Locating the biaxial strain in the (001) plane at which Mg6SnTe3S4 (Immm) attains a required volume per atom

At which biaxial strain in the (001) plane does the volume per atom of Mg6SnTe3S4 (Immm) come to 20.93 Å³ within 0.03 Å³? This was determined from a series of PET-OMAD-S+D3(BJ) calculations performed with UPET. Runs are available at -0.5, 0, +0.5 and +1 % and at no other settings.

We began at 0 %, which yields 21.02 Å³.
The value obtained so far is too high. Since stretching a crystal usually gives it more volume, the next run was made at -0.5 %, which gives 20.88 Å³.
Neither -0.5 % nor 0 %, which are neighbours among the available settings, gives a result within the tolerance, although the target of 20.93 Å³ lies between the two. The closer is -0.5 %, at 20.88 Å³. A straight-line estimate between the two results places the target at approximately -0.32 %.